The goal is to find the biaxial strain in the (0001) plane that brings the band gap of Ge2SnN4 (R3m) to 0.592 eV, with a tolerance of 0.030 eV. Each run is a rev-vdW-DF2 calculation in VASP 6.6.1. For the geometry, we used structures that had already been relaxed with PBE. The available runs cover 0, +0.8, +1.6 and +2.4 %, and no other settings.

We start at +1.6 % and get 0.517 eV. This value is below the target. With only one point, the direction is not yet clear, so we try +2.4 % next and get 0.382 eV. A linear estimate based on the last two runs points to about +1.16 %. We take the nearest available setting, +0.8 %, which gives 0.642 eV. The target of 0.592 eV sits between the results for +0.8 % and +1.6 %, but no setting lies between these two, and neither result is within the tolerance. The closest is +0.8 %, with 0.642 eV. A straight line through both results hits the target at about +1.12 %.

The table gives the complete set of runs described above, from first to last.

| strain (%) | band gap (eV) |
|---|---|
| 1.6 | 0.517 |
| 2.4 | 0.382 |
| 0.8 | 0.642 |